**Mean nearest-neighbour distance of Ni6Cu2AuSn3 (Immm) versus biaxial strain in the (100) plane: search for a target value**

For Ni6Cu2AuSn3 (Immm), the biaxial strain in the (100) plane giving a mean nearest-neighbour distance of 2.507 Å (within 0.003 Å) is determined by PBEsol calculations in VASP 6.6.1. The available settings are limited to -2, -1, 0, +1 and +2 %.

The first run, at 0 %, gives 2.546 Å. The result so far is too high. The search continues on the side indicated by the fact that stretching a crystal usually moves its atoms apart, with -1 % giving 2.529 Å. A linear estimate from the last two runs gives about -2.3 %. The closest setting available is -2 %, which yields 2.508 Å. This is within tolerance of the target, 2.507 Å, and the search ends after three runs.